# Determining the biaxial strain in the (10-10) plane needed for a given volume per atom of IrRu6 (P-3m1)

In this example we ask at which biaxial strain in the (10-10) plane the volume per atom of IrRu6 (P-3m1) reaches 14.40 Å³, within 0.03 Å³. We answer the question with calculations using GFN1-xTB in tblite. In the present case, a calculation can be run at -0.8, 0, +0.8 and +1.6 % only.

To begin with, we try 0 %, and the result is 14.23 Å³. Our result is too low, and we use what is known to decide the next step. As stretching a crystal usually gives it more volume, the appropriate setting is +0.8 %. With it we obtain 14.40 Å³. This lies within the tolerance, and we stop the search at this point.